This part of the data set records a search for the pressure that brings the density of Li7AuO4 (R-3m) to 3.91 g/cm³, to within 0.07 g/cm³, using calculations with MACE-MPA-0 in MACE. Runs can be carried out at 0, 4, 8 and 16 GPa and at no other settings.

Starting at 8 GPa, the value obtained is 3.71 g/cm³. The result up to here was too low. Given that pressure raises the density, the appropriate next setting was 16 GPa, and it gave 4.06 g/cm³. Between the neighbouring settings 8 GPa and 16 GPa the result passes the target of 3.91 g/cm³, but neither of them lands within the tolerance, and no setting satisfies the search. The nearest result belongs to 16 GPa, with 4.06 g/cm³. Interpolating linearly between the two gives an estimate of about 12.6 GPa.